**The formation energy across crystals that contain hafnium and how to hit a target**

Which of 11 crystals that contain hafnium has a formation energy of −3.019 eV/atom, within 0.100 eV/atom? We calculate the formation energy for one candidate at a time with SevenNet-0 in SevenNet 0.13.0.

Each candidate's mean atomic mass is known in advance, as the following table shows.

```
candidate   structure  mean atomic mass (u)
Hf2TiNbO8        C2/m                  52.1
Hf3GeO8            C2                  61.3
Zr4HfC2N3        R-3m                  60.9
Hf2TiTaSi4         Pm                  87.3
HfTiSe4            Pc                  90.4
Hf2TiP2O       I4/mmm                  80.5
MgHfO3           P4mm                  50.2
HfW3Mo2N6        C2/m                  83.8
HfTiO4          I-4m2                  48.4
ZrHfCo4Si4       C2/m                  61.8
Hf3Pd2Si3        Cmcm                 104.1
```

Earlier results for crystals that contain hafnium show that those with a higher mean atomic mass mostly have a higher formation energy, which helps guide the choice here.

1. Starting with HfTiSe4, the calculation gives −1.073 eV/atom.
2. The last result is too high, which points to a crystal with a lower mean atomic mass. For Zr4HfC2N3, with 60.9 u, we get −1.444 eV/atom.
3. Since the result is above the target, the next candidate should have a lower mean atomic mass. We pick MgHfO3 (50.2 u), which gives −2.895 eV/atom.
4. From a linear estimate based on the last two results, the target lies at a mean atomic mass of about 49.3 u. Among those left, HfTiO4 is nearest (48.4 u) and gives −3.310 eV/atom.

Where does this leave the search? Judging by the results and the rule used to choose candidates, the wanted mean atomic mass lies between 48.4 u and 50.2 u. None of the remaining candidates sits in that window, so the search ends after four runs. The best we found was −2.895 eV/atom for MgHfO3.